# BeCdSn2P4 (I-4): adjusting the thickness of a film with (100) faces to match a given minimum direct gap

Here is a search problem. For BeCdSn2P4 (I-4), at which thickness of a film with (100) faces does the minimum direct gap come to 1.232 eV within 0.040 eV? The runs use r2SCAN in VASP 6.6.1. Only the settings 5.7, 8.5, 11.3 and 14.2 Å are open to us, so we work with these.

At 8.5 Å, the first calculation gives 1.146 eV.

The result falls short, and we do not yet know which way to move. Trying 5.7 Å gives 1.245 eV.

This is within the tolerance, so the search ends here.